# The shear modulus of crystals of space group Cm compared with a target value

A crystal with a shear modulus of 14.12 GPa, to within 2.00 GPa, is to be found among 12 crystals of space group Cm. Each candidate is calculated in turn with SevenNet-l3i5 in SevenNet 0.13.0.

Listed below, for each candidate, is the mean nearest-neighbour distance as obtained in earlier calculations.

\begin{tabular}{lr}
\hline
candidate & mean nearest-neighbour distance (Å) \\
\hline
Ga5SbAsPN2 & 2.1522 \\
Si4Ge5Sn & 2.4426 \\
MgZnCd4O6 & 2.0749 \\
Al2Ga2InSb2As3 & 2.5462 \\
AlGa2InSb3As & 2.6198 \\
Ta2Nb4Se15 & 2.5385 \\
MgCoCu2O4 & 1.9620 \\
YAlGa4N6 & 1.9560 \\
Co5NiRu & 2.4575 \\
ZnHgS2 & 2.4383 \\
Zn6Al3GaO12 & 1.9517 \\
GaIn5Sb5P & 2.7205 \\
\hline
\end{tabular}

In the earlier results for crystals of space group Cm, the shear modulus was mostly lower for crystals whose mean nearest-neighbour distance is larger. This trend guided the order in which candidates were examined.

Ga5SbAsPN2 is calculated first. A shear modulus of 21.37 GPa is obtained. The last value lies above the target. Moving to a larger mean nearest-neighbour distance, ZnHgS2 (2.4383 Å) is calculated, and 18.87 GPa is obtained. Since the value is too high, a candidate with a larger mean nearest-neighbour distance is chosen. Ta2Nb4Se15 (2.5385 Å) gives 17.32 GPa. With the result too high, Al2Ga2InSb2As3 is taken next, as its mean nearest-neighbour distance of 2.5462 Å is larger. It gives 23.22 GPa. With Al2Ga2InSb2As3, the search moves away from the target, contrary to the rule of thumb. The mean nearest-neighbour distance is therefore not decisive on its own. The search is continued. A crystal with a larger mean nearest-neighbour distance is required, as the last value is too high. AlGa2InSb3As, whose mean nearest-neighbour distance is 2.6198 Å, yields 18.10 GPa. A straight line through the last two results puts the target at a mean nearest-neighbour distance of about 2.6770 Å. Of the remaining candidates, GaIn5Sb5P comes closest (2.7205 Å), and it gives 15.32 GPa. The target of 14.12 GPa is matched within the tolerance by this crystal, and the search was closed after six runs.